In this exercise we look among 13 crystals of space group P3m1 for one with a bulk modulus of 26 GPa, within 3 GPa. The bulk modulus is calculated for one candidate at a time with MACE-MPA-0+D3(BJ) in MACE 0.3.16.

Before starting, we gather the mean nearest-neighbour distance of each candidate from earlier calculations in the following table.

```
candidate      mean nearest-neighbour distance (Å)
Zn3Hg3SeS5                                   2.417
Cd3Hg3Se5S                                   2.640
Mo4SeS7                                      2.419
GaAlP2                                       2.362
GaInS2                                       2.448
Hf2TiSe3S3                                   2.537
AlIn7Te2Se3S3                                2.627
Al8Te2Se3S3                                  2.449
Hf2Se3S                                      2.620
ScGaIn2Sb4                                   2.760
Mg2Zn3HgS6                                   2.372
AlBN2                                        1.629
In6SbAs2P3                                   2.592
```

Among crystals of space group P3m1, earlier results show that the bulk modulus is mostly lower when the mean nearest-neighbour distance is larger, which gives us a sensible order in which to test the candidates.

As a first candidate we take GaInS2, which gives 30 GPa.

Since we are above the target, the next candidate should have a larger mean nearest-neighbour distance. We choose Al8Te2Se3S3, whose mean nearest-neighbour distance is 2.449 Å, and get 26 GPa.

That makes this crystal the one sought, and no further candidates need to be checked.